**Screening of crystals that contain selenium for a given density**

Target: density of 7.40 g/cm³ (tolerance 0.10 g/cm³). Candidates: 10 crystals that contain selenium. Method: PBE+D3(BJ), VASP 6.6.1, one candidate per run.

Mean atomic mass is already known for each candidate:

```
candidate           mean atomic mass (u)
Bi2Se2ICl (Pmn2_1)                   123
Mo2SeS3 (C2/m)                        61
ReWSeS3 (Cm)                          91
Nb3SeS5 (Cm)                          58
Sb4Te3Se3 (Cm)                       111
Nb2W2SeS7 (Pm)                        71
PtSnTe2SeS (P3m1)                    113
Re3WSe5S3 (Pm)                       103
PtSnSe3S (Pm)                         97
ZrNbSe4 (P-3m1)                       83
```

In earlier results for crystals that contain selenium, mean atomic mass and density mostly rise together: a higher mean atomic mass means a higher density. This informs which candidate is tried. The first candidate is Nb3SeS5. Its density is 5.05 g/cm³. Since the value is below the target, PtSnSe3S is chosen for its higher mean atomic mass (97 u). Result: 7.40 g/cm³. The result matches 7.40 g/cm³, so this crystal is the one sought. The search ends after two runs.